For Hf2GeSnO8 (Immm), the biaxial strain in the (100) plane is sought at which the band gap equals 2.718 eV to within 0.004 eV. The calculations employ r2SCAN and were run in the unnamed code. It should be noted that results can be obtained only at -0.5, 0, +0.5 and +1 %.

The initial run was made at 0 % and produced 2.690 eV. This value is too low, and a single run does not show in which direction to proceed. A second run was therefore made at -0.5 %, giving 2.717 eV. This lies within the tolerance of the target, and the search is concluded after two runs.